Matching a required lattice parameter c of NbWO4 (Cmmm) through the pressure

The aim of this part was to find the pressure at which the lattice parameter c of NbWO4 (Cmmm) reached 2.750 Å, within 0.001 Å. To answer this, calculations were run with PBEsol in CP2K 2026.2. We were able to run the calculations at 0, 2, 4 and 6 GPa and at no other settings.

At 0 GPa, the first calculation gave 2.765 Å.
At this point the value was too high. From physics, pressure usually shortens the lattice parameters. Following this, 2 GPa was run next and gave 2.757 Å.
The last two runs, joined by a straight line, pointed to about 3.8 GPa. Since the nearest available setting was 4 GPa, the run was made there. It gave 2.750 Å.
This result was close enough to the target of 2.750 Å, and the search was stopped after three runs.